### Setting strain along [0001] under uniaxial stress to reach a given minimum optical phonon frequency in Mg2ZnO3 (P-3m1)

Search over strain along [0001] under uniaxial stress for Mg2ZnO3 (P-3m1). Goal: minimum optical phonon frequency = 138.43 cm⁻¹ within 0.80 cm⁻¹. Runs: PBE, the unnamed code. Runs are available only at -3.6, -2.4, -1.2 and 0 %.

The first calculation, at 0 %, gives 127.77 cm⁻¹.

Result of the first run is below the target. That run already sat at the limit of the range, so the search can only move one way. -2.4 % gives 138.38 cm⁻¹.

The result is close enough to 138.43 cm⁻¹. Search ends.